### Screening crystals of four elements for a target bulk modulus

Among 11 crystals of four elements, a crystal with a bulk modulus of 75 GPa, within 6 GPa, was sought. Candidates were calculated one after another using PET-MAD-S 1.6 in UPET. For each candidate, volume per atom was available from earlier calculations and is shown here.

```
candidate	volume per atom (Å³)
Ga6As3P2N (Cm)	19.779
AlB3P2N2 (Amm2)	10.098
Si4GePbN8 (R3m)	9.638
Ti2V2Si3Ge (Pmm2)	14.240
TiVSi2Ge2 (F222)	14.088
ZrVSiGe (Pm)	15.983
Cu2HgSiSe4 (I-42m)	22.565
Ca4NbAsS8 (C2/m)	23.402
Zn3Cd5SeS7 (R3m)	23.523
ZnCd2HgSe4 (Cm)	27.433
Zr2Mo2SiC3 (P6_3mc)	12.944
```

In earlier results for crystals of four elements, a lower bulk modulus was mostly found where the volume per atom was larger. This trend guided the search.

1. For the first candidate, ZnCd2HgSe4, the calculated bulk modulus was 50 GPa.
2. The result was below the target, so the next candidate had a smaller volume per atom. This was Zn3Cd5SeS7 (23.523 Å³), which gave 62 GPa.
3. A straight line through the last two results put the target at a volume per atom of about 19.287 Å³. Of the remaining candidates, Ga6As3P2N came nearest, with 19.779 Å³, and it gave 79 GPa.

This crystal was accepted as the one sought, which ended the search.